## Finding the biaxial strain in the (001) plane that gives KMgF3 (cubic perovskite) a target minimum direct gap

At which biaxial strain in the (001) plane does the minimum direct gap of KMgF3 (cubic perovskite) reach 7.424 eV, within 0.010 eV? We answer this with a series of PBEsol calculations in GPAW. Only the settings 0, +0.8, +1.6 and +2.4 % were available for the calculations, and any answer must be drawn from them.

We begin at +1.6 %, which yields 7.258 eV.

The result lies below the target, and with only one run the direction is unknown, so a second run follows at 0 %, giving 7.428 eV.

The value is therefore acceptable, and the search concludes after two runs in total.